The goal is the biaxial strain in the (110) plane at which Cs3Sb (Fm-3m) has a density of 4.309 g/cm³, to within 0.010 g/cm³. Each run uses PBE+D3(BJ) in CP2K. Runs are possible only at 0, +0.8, +1.6 and +2.4 %.

We start at +1.6 % and get 4.332 g/cm³. Current value: too high. Because stretching a crystal usually lowers its density, we move to +2.4 %. Result: 4.281 g/cm³. No setting meets the target of 4.309 g/cm³. The neighbouring settings +1.6 % and +2.4 % bracket it, but neither result is within the tolerance. The closer one is +1.6 %, with 4.332 g/cm³. A straight line between the two results reaches 4.309 g/cm³ at about +1.96 %.